### Finding the pressure that gives Zr2Ni (I4/mcm) a target c-axis Drude plasma energy

This workflow looks for the pressure that brings the c-axis Drude plasma energy of Zr2Ni (I4/mcm) to 3.35 eV, with a tolerance of 0.01 eV. The calculations use PBEsol in VASP. The set of settings for which runs can be carried out is fixed to 0, 1.5, 3 and 6 GPa.

A first run is made at 0 GPa. It gives 3.21 eV.

Because the first run was made at an extreme setting and came out too low, every remaining choice lies on one side of it. The workflow therefore moves to 1.5 GPa, and this run returns 3.32 eV.

The change was in the right direction but too small. Moving further, to 3 GPa, gives 3.35 eV.

The search is complete after three runs, because this value is within the tolerance.